The aim here is to find the strain along [100] under uniaxial stress at which the transverse strain of SiGeO4 (C2) reaches -0.365 % within 0.040 %, using PET-MAD-S 1.6 calculations in UPET. Runs are available at -1.5, -0.75, +0.75 and +1.5 % and at no other settings, which means the setting in question can only be one of these.

The first run, at +0.75 %, gives -0.182 %. It is known that a crystal that is stretched in one direction usually shrinks across it. With the current value too high, this pointed the search toward +1.5 %, and the run there gave -0.389 %.

With -0.389 % at +1.5 %, the target of -0.365 % is met, after two runs in total. By interpolation between the runs, exactly -0.365 % would fall at about +1.413 %.